The question for SbSeI (Pnma) is which share of Se replaced by S puts its formation energy at -0.5429 eV/atom, allowing 0.0030 eV/atom either way. We find out with SevenNet-0+D3(BJ) calculations in SevenNet 0.13.0. Calculations were possible only at 0, 25, 50, 75 and 100 %.

Starting with 0 %, we get -0.5003 eV/atom. Our first run used the outermost setting there is, and the value it gave is too high. That leaves just one side to explore, so we move on to 50 %, which yields -0.5259 eV/atom.

From the last two runs, a linear estimate gives about 83 %. We take the nearest available setting, 75 %, and obtain -0.5433 eV/atom. The result is within the tolerance, so the search is complete after three runs in total.